### Screening crystals that contain oxygen for a target Young's modulus

Which of 11 crystals that contain oxygen has a Young's modulus of 264.1 GPa, within 5.0 GPa? The Young's modulus is calculated with MACE-MPA-0 in MACE, one candidate at a time.

Listed below is the formation energy for each candidate, taken from earlier calculations.

\begin{tabular}{lrr}
\hline
candidate & structure & formation energy (eV/atom) \\
\hline
Ti2N2O & Cc & -1.919 \\
Al4CdCuO8 & F-43m & -2.490 \\
KBaZrNbO6 & F-43m & -3.001 \\
Zn2PdPtO4 & R-3m & -0.897 \\
ZnAgP2HO7 & P-1 & -1.856 \\
InSnBrO3 & Pmmm & -1.172 \\
TaRuPb2O6 & P4/mmm & -1.760 \\
TiO2 & P4\_2/mnm & -3.180 \\
BaSn2PbO6 & Pmm2 & -1.930 \\
Eu2MgO3 & Immm & -2.736 \\
LuNbSiGeO8 & I-4m2 & -2.767 \\
\hline
\end{tabular}

For crystals that contain oxygen, a higher formation energy has mostly gone with a lower Young's modulus in earlier results. The choice is guided by that.

First up: Al4CdCuO8, with a Young's modulus of 178.8 GPa. Since the result falls short of the target, TiO2 follows, with a lower formation energy of -3.180 eV/atom, and yields 264.8 GPa. This crystal is the one sought, matching 264.1 GPa. The search ends after two runs.